Using SevenNet at the SevenNet-0 level, we search for the biaxial strain in the (110) plane at which CoNi3Si8 (Pm-3m) attains a mean nearest-neighbour distance of 2.323 Å, to within 0.001 Å. No settings other than -0.8, 0, +0.8 and +1.6 % were included in the calculations.

The first calculation, at 0 %, gives 2.327 Å.

The result to date is too high. It is established that stretching a crystal usually moves its atoms apart, so the search continues with -0.8 %, for which a value of 2.323 Å is obtained.

This value meets the target within the tolerance, and no further calculations are required.